The task is set for Al2AsP (R3m). At which thickness of a film with (11-20) faces does its band gap come to 0.90 eV, within 0.02 eV? Calculations with revTPSS in VASP 6.6.1 are used to answer this. For the structures, an earlier relaxation with PBEsol was used. No settings other than 5.9, 9.9, 13.8 and 17.7 Å can be used for the runs.

At 17.7 Å, a first value of 0.99 eV is obtained. Too high a value was returned by the first run. That run had been made at an extreme setting. For this reason the remaining candidates all lie on one side, and 9.9 Å is taken next. The result is 0.85 eV.

Since the target falls between the results at 9.9 Å and 17.7 Å, 13.8 Å is used next. This gives 0.90 eV. This lies within the tolerance of the target. The search is finished after three runs.